### The minimum direct gap across crystals of four elements and how to locate a target value

Using VASP with rSCAN, we calculate the minimum direct gap of one candidate at a time until one of the 10 crystals of four elements comes within 0.1 eV of 1.0 eV. The structures used here had already been relaxed with another method, PBEsol. For every candidate we already know the mean atomic mass, as the following table shows.

```
candidate	structure	mean atomic mass (u)
Ga5InAs4P2	Pm	68.76
CaTaVO6	F-43m	40.88
Zn2HgTe2Se	I-4m2	110.92
YSc3GaN5	Cm	36.35
Sc2ZrPbO6	R32	48.43
TaNbBi2O8	Pm	68.32
InTlTeSe	Ima2	131.44
Sc2GaInO6	P-3m1	37.04
MgPbSeS	R3m	85.63
Ca2ZrTiO6	Fm-3m	31.52
```

Earlier results for crystals of four elements show that those with a higher mean atomic mass mostly have a smaller minimum direct gap. We use this to guide the choice.

1. We begin with Zn2HgTe2Se, which gives 0.7 eV.
2. That is too low, so we turn to a crystal with a lower mean atomic mass: Ga5InAs4P2, with 68.76 u. It gives 1.0 eV.

That is within the tolerance, so this crystal is the one we wanted.